**Looking among crystals of space group Cmmm for a given linear thermal expansion coefficient at 300 K**

Target: a linear thermal expansion coefficient at 300 K of 7.3 ×10⁻⁶/K (tolerance 0.3 ×10⁻⁶/K) among 9 crystals of space group Cmmm. I run r2SCAN in VASP on one candidate after another. The bulk modulus of every candidate is known from earlier calculations. I list them here.

```
candidate  bulk modulus (GPa)
Si3GeO8                   296
HfSi2SnO8                 265
TiMo                      184
TiSi3O8                   288
Al3Pd5                    177
VMo                       234
Al3Ni5                    187
VAl                       155
Al3Pt5                    225
```

I go by a trend from earlier results for crystals of space group Cmmm: the ones with a higher bulk modulus mostly have a smaller linear thermal expansion coefficient at 300 K.

First candidate: Al3Pd5. Its linear thermal expansion coefficient at 300 K comes out as 11.8 ×10⁻⁶/K. That is above the target. I move to a higher bulk modulus and take HfSi2SnO8 (265 GPa), which gives 4.2 ×10⁻⁶/K. A straight line through the last two results puts the target at a bulk modulus of about 229 GPa. Of the candidates left, Al3Pt5 is nearest (225 GPa), and it gives 10.6 ×10⁻⁶/K. Linear estimate: a bulk modulus of about 246 GPa. Among the remaining crystals VMo comes closest at 234 GPa. It gives 6.0 ×10⁻⁶/K. Stopping the search. The rule I followed, together with the results so far, points to a bulk modulus between 225 GPa and 234 GPa for the crystal I am after. I have no untried candidate in that window. Of everything I computed, VMo came closest, at 6.0 ×10⁻⁶/K.